Which biaxial strain in the (10-10) plane gives YZnGaO4 (R3m) a strain normal to the plane of -0.73 %, to within 0.20 %? Runs with PBE in CP2K 2026.2 settle the question. For this task, you pick your runs from -1.6, -0.8, +0.8 and +1.6 % and from nothing else.

The first run, at -0.8 %, gives 0.78 %. The current value is too high. From physics we know that a crystal that is stretched in a plane usually gets thinner across it, so +1.6 % is the sensible next choice. It yields -1.61 %. The last two runs, joined by a straight line, suggest about +0.72 %. The closest available choice is +0.8 %, and it yields -0.83 %. With -0.83 % at +0.8 %, the target is met, and the search ends after three runs.